## Selecting by Sommerfeld coefficient from a set of crystals that contain nickel

Problem: among 12 crystals that contain nickel, find one with a Sommerfeld coefficient within 0.6 mJ/(K²·mol of atoms) of 3.0 mJ/(K²·mol of atoms). Method: PBEsol+DMFT, in w2dynamics 1.1.5 on the bands of Quantum ESPRESSO 7.5, calculating one candidate after another. The atomic positions and cell shapes come from an earlier relaxation with r2SCAN. The calculations assume a paramagnet at 600 K.

Before the search, we gather the maximum instantaneous d-shell moment of each candidate from earlier calculations into a table.

```
candidate,structure,max. instantaneous moment of a d shell (μB)
Al2Ni,P2_1/m,1.0
NiBiO3,R-3c,1.4
Co2NiPt5,I4/mmm,1.9
Al2NiPt,Heusler,0.9
Ni3Pt,Cu3Au type,1.1
In3Ni2Au,Cmmm,1.0
Al3NiRh2,P-3m1,1.1
ZrInNi4,F-43m,1.0
Ga4NiIr3,Im-3m,1.0
Hf2Al3Ni,R-3m,1.0
Co7Ni2,P-31m,1.7
Ni3Ru,Cu3Au type,1.6
```

Earlier calculations on crystals that contain nickel show that the Sommerfeld coefficient mostly increases with the maximum instantaneous d-shell moment. This rule, which we apply only to crystals that contain nickel, guides the choice.

A calculation for Ni3Ru comes first and yields 6.5 mJ/(K²·mol of atoms). Since the value is too high, we look for a smaller maximum instantaneous d-shell moment. NiBiO3, at 1.4 μB, gives 2.6 mJ/(K²·mol of atoms). We have found the crystal we were looking for, which ends the search.